ZnGeN2 (Pna2_1): strain along [010] under uniaxial stress for a specified band gap

At which strain along [010] under uniaxial stress does ZnGeN2 (Pna2_1) have a band gap of 1.688 eV, within 0.006 eV? This is determined with PBE calculations in VASP 6.6.1. The available settings are limited to -1.5, 0, +1.5 and +3 %. No other values can be run.

The search begins at 0 %, with a result of 1.677 eV.

This is too low, and one run does not show which direction raises it. A second run at +1.5 % gives 1.621 eV.

That step went the wrong way. At -1.5 %, on the opposite side, the result is 1.706 eV.

Look at -1.5 % and 0 %. No other setting lies between them. The target of 1.688 eV falls between their results. But both results miss the tolerance. So the search ends with 0 % as the closest, at 1.677 eV. Drawing a straight line between the two results gives about -0.6 %.